### Lattice parameter a of NiAs (NiAs type) as a function of pressure

The question is which pressure brings the lattice parameter a of NiAs (NiAs type) to 3.577 Å, within 0.003 Å. It is answered by PET-OMAD-S calculations carried out with UPET 0.3.1. Runs are available at 0, 2, 4 and 8 GPa and at no intermediate or further settings.

The first calculation is done at 0 GPa and gives 3.607 Å. The result so far is too high. Since pressure usually shortens the lattice parameters, the next run used 2 GPa, which gave 3.591 Å. A linear estimate from the last two results gives about 3.8 GPa. The closest setting that can be used is 4 GPa, and it gives 3.576 Å. This meets the target within the tolerance. The search stops here, with three runs made in total.